# AlGa3Sb4 (P-43m): adjusting biaxial strain in the (110) plane to reach a required density

Problem: determine the biaxial strain in the (110) plane that gives AlGa3Sb4 (P-43m) a density of 5.294 g/cm³ ± 0.010 g/cm³. Method: MACE-MPA-0+D3(BJ), as run in MACE 0.3.16. The setting can take only the values -3.6, -2.4, -1.2 and 0 %, and each run uses one of these.

We begin at 0 %, which yields 5.221 g/cm³. So far the value is too low. It is known that stretching a crystal usually lowers its density. The search therefore moves to -2.4 %, with the result 5.380 g/cm³. A straight line through the last two runs reaches the target at about -1.1 %. The nearest available setting is -1.2 %, which gives 5.301 g/cm³. The result lies within the tolerance of the target value, and the search stops after three runs.